The question is at which biaxial strain in the (110) plane the strain normal to the plane of Zr2HfTiO8 (I-42m) comes to 0.949 %, within 0.200 %. It is settled by PBE calculations run in VASP 6.6.1. We can run at -1.5, -0.75, +0.75 and +1.5 %, nothing in between.

At -1.5 % the result is 1.923 %.

A crystal that is stretched in a plane usually gets thinner across it. With the current value too high, that points to -0.75 %, which gives 0.983 %. This is within the tolerance, so the search ends.